Search for the pressure that sets the mean nearest-neighbour distance of Ti2AlC (P6_3/mmc)

The aim is to find the pressure at which Ti2AlC (P6_3/mmc) has a mean nearest-neighbour distance of 2.2118 Å, within 0.0030 Å. The mean nearest-neighbour distance is calculated with LDA in CP2K. Calculations are available only at 0, 5, 10 and 15 GPa.

The search begins at 0 GPa, with a result of 2.2643 Å.

It is known that pressure usually brings the atoms closer together. With the value so far too high, the search moves to 10 GPa, which yields 2.2262 Å.

From a linear estimate through the last two points, the target lies at about 13.8 GPa. The run at the nearest available setting, 15 GPa, gives 2.2101 Å.

This meets the target of 2.2118 Å within the tolerance, and no further runs are needed.

All runs from this section are summarized below in chronological order.

| pressure (GPa) | mean nearest-neighbour distance (Å) |
|---|---|
| 0 | 2.2643 |
| 10 | 2.2262 |
| 15 | 2.2101 |